### Selecting from crystals of space group R3m that contain arsenic for a required mean nearest-neighbour distance

Among 8 crystals of space group R3m that contain arsenic, we search for one whose mean nearest-neighbour distance is 2.4657 Å within 0.0100 Å. The candidates are calculated one by one with LDA, using CP2K 2026.2. The mean atomic mass is known beforehand for all candidates and is given in the following table.

```
candidate,mean atomic mass (u)
CaZnAsBr,65.07
BiAsTeSe2,113.89
AlAsPN,36.72
Al2Sb5As5P2,78.52
ZnHgAsBr,105.20
Ga4InSbAs4,81.52
GaInBiAs,117.11
Al5AsP3N,31.68
```

In crystals of space group R3m that contain arsenic, as earlier results show, the mean nearest-neighbour distance is mostly larger when the mean atomic mass is higher. This served as our guide in the search.

1. The search begins with ZnHgAsBr. Its mean nearest-neighbour distance is 2.4805 Å.
2. The result is above the target. We therefore pick Ga4InSbAs4, whose mean atomic mass is lower at 81.52 u, and obtain 2.4700 Å.

Since this crystal meets the target, we stop here.